**A search among crystals of space group C2 for a given mean nearest-neighbour distance**

Among 15 crystals of space group C2, a crystal is sought whose mean nearest-neighbour distance lies within 0.0300 Å of 1.9618 Å. The mean nearest-neighbour distance is obtained candidate by candidate from MACE-MPA-0+D3(BJ) calculations in MACE. The mean atomic mass of each candidate is already known and is listed in the following table.

```
candidate    mean atomic mass (u)
Lu4SO5                      81.19
Y2ScCu2AgO6                 46.14
Ca3Mg3N4                    24.92
SiGeSn2O8                   38.84
LaLuSi2O7                   43.82
RbCuH2O2                    30.50
Zn2GeP2Cl2                  48.03
Si3Ge3N8                    29.59
HfSi2GeO8                   36.27
KCuH2O2                     22.78
LaScHf2O7                   59.35
SiGe3Sn2N8                  42.53
TiSi2SnO8                   29.23
NaCuH2O2                    20.09
K2BiSbO4                    59.12
```

For crystals of space group C2, a higher mean atomic mass has mostly been accompanied by a larger mean nearest-neighbour distance in earlier results. This relation is used to direct the search.

1. The first candidate is HfSi2GeO8, whose mean nearest-neighbour distance comes out as 1.6690 Å.
2. As the value is too low, the search moved to a higher mean atomic mass, taking Zn2GeP2Cl2 (48.03 u). The outcome was 2.3052 Å.
3. A straight line through the last two results places the target at a mean atomic mass of about 41.68 u. Of the remaining candidates, SiGe3Sn2N8 comes nearest, at 42.53 u, and it gave 1.8450 Å.
4. From a linear estimate through the last two points, a mean atomic mass of about 43.93 u is expected to meet the target. LaLuSi2O7, with 43.82 u, lies closest, and it gave 1.7520 Å.
5. The result for LaLuSi2O7 did not follow the rule of thumb and moved away from the target. The mean atomic mass is therefore not the sole determinant, and the search continues. Since the value falls short of the target, the next candidate was chosen with a higher mean atomic mass. This is Y2ScCu2AgO6, at 46.14 u, and the result was 1.9812 Å.

This crystal is therefore the one sought, and the search is concluded after five runs.